### Tuning the in-plane stress of TiNiO3 (R-3) by biaxial strain in the (0001) plane

The aim was to find the biaxial strain in the (0001) plane at which the in-plane stress of TiNiO3 (R-3) came to -5.8 GPa, within 1.0 GPa. The runs used rigid-ion Morse in LAMMPS. Only a fixed set of settings was available for the simulations: -2.4, -1.2, +1.2 and +2.4 %.

At +2.4 %, the starting point, the result was 9.3 GPa. The value so far was too high. Since more stretching needs more tensile stress, the next run used -1.2 %, which gave -5.2 GPa. This matched -5.8 GPa closely enough, and the search was complete.